# Screening crystals that contain germanium by minimum direct gap

We want a crystal among 12 crystals that contain germanium whose minimum direct gap is 5.1 eV to within 0.2 eV. Each candidate is calculated separately with GLLB-SC in GPAW 26.7.0. Structure relaxation had been done beforehand with r2SCAN.

The mean atomic mass of each candidate is already known:

```
candidate          mean atomic mass (u)
MgCdGeSnO6 (R3)                   42.40
Mg2SiGeN4 (Pc)                    25.67
GeSe2O6 (P2_1/c)                  36.29
Ti2GeSnO8 (P3)                    34.59
Si10GeSn (Cm)                     39.35
Si5Ge (Imm2)                      35.51
K2GeF6 (Fm-3m)                    29.42
Si5Ge7N16 (P1)                    31.18
Ge2SiN4 (P2_1/m)                  32.77
GeO2 (Pbcn)                       34.88
CdGeP2 (I-42d)                    61.75
SiGe (I2_12_12_1)                 50.36
```

Earlier calculations on crystals that contain germanium show mean atomic masses and minimum direct gaps mostly moving in opposite directions: a higher mean atomic mass tends to come with a smaller minimum direct gap. The search relies on this.

The first candidate is Ge2SiN4, with a minimum direct gap of 4.8 eV. Since the value falls short of the target, we pick Si5Ge7N16, with a lower mean atomic mass of 31.18 u. Its result is 5.2 eV. This crystal is the one that was looked for, so the search ends after two runs.